The question is at which strain along [001] under uniaxial stress the density of LaYAl2O6 (I-42m) reaches 6.033 g/cm³, within 0.005 g/cm³. It is answered by calculations with r2SCAN in the unnamed code. At settings other than -4.5, -3, -1.5 and 0 %, no runs could be done.

A first run is made at -4.5 %. It gives 6.062 g/cm³. It is known that stretching a crystal usually lowers its density. With the current value too high, the search therefore moves to -3 %, where the result is 6.031 g/cm³. The deviation from the target is now within the tolerance, and the search is concluded.